# Dependence of the minimum direct gap of Al3InN4 (Pm-3m) on pressure, with a search for a set value

The question addressed here is at which pressure the minimum direct gap of Al3InN4 (Pm-3m) equals 3.55 eV to within 0.01 eV. Calculations with LDA in VASP are used to answer it. The available runs are restricted to the settings 0, 3, 6 and 9 GPa.

Starting at 3 GPa, the calculation returns 3.45 eV. The value is too low, but one run alone does not indicate the direction of change, so a second run follows at 6 GPa, giving 3.55 eV. This lies within the tolerance, and the search is complete after two runs.